### Mean nearest-neighbour distance of Cs2GeSnBr3Cl3 (Pmmm) as a function of biaxial strain in the (001) plane

Calculations with PBEsol, carried out in GPAW 26.7.0, are used to find the biaxial strain in the (001) plane that brings the mean nearest-neighbour distance of Cs2GeSnBr3Cl3 (Pmmm) to 2.954 Å, within 0.004 Å. Runs exist for -3, -1.5, 0, +1.5 and +3 % only.

A first calculation at 0 % returns 2.920 Å. It is known that stretching a crystal usually moves its atoms apart. With the current value too low, the next run uses +3 % and yields 2.953 Å. With that, the result lies within the tolerance, and the search stops after two runs.